The question was which of 12 crystals of space group P4/nmm that contain oxygen comes to a band gap of 1.10 eV, within 0.20 eV. I calculated the band gap one candidate at a time with r2SCAN in GPAW.

Each candidate's formation energy was already available from earlier calculations, and the table below lists them.

| candidate | formation energy (eV/atom) |
|---|---|
| CrWSbO | −0.6818 |
| KLaTiO4 | −3.2537 |
| WO3 | −2.3151 |
| ZrSO | −2.8015 |
| YClO | −3.4500 |
| YOF | −4.2163 |
| CuBiSeO | −0.7170 |
| WMoO6 | −2.1793 |
| CrWAsO | −0.8485 |
| BaNaZrBiO6 | −2.4129 |
| CrWPO | −0.9600 |
| BaNaHfBiO6 | −2.4193 |

In earlier results for crystals of space group P4/nmm that contain oxygen, the ones with a higher formation energy mostly have a smaller band gap, so I picked candidates with that in mind. The first candidate was BaNaHfBiO6, with a band gap of 2.14 eV. Being too high, the result pointed to a crystal with a higher formation energy. That was WMoO6, at −2.1793 eV/atom, with a result of 0.46 eV. A linear estimate from the last two results gives a formation energy of roughly −2.2707 eV/atom, so I took WO3, the nearest of those left at −2.3151 eV/atom, and got 0.93 eV. This is therefore the crystal the search was meant to find, reached after three runs.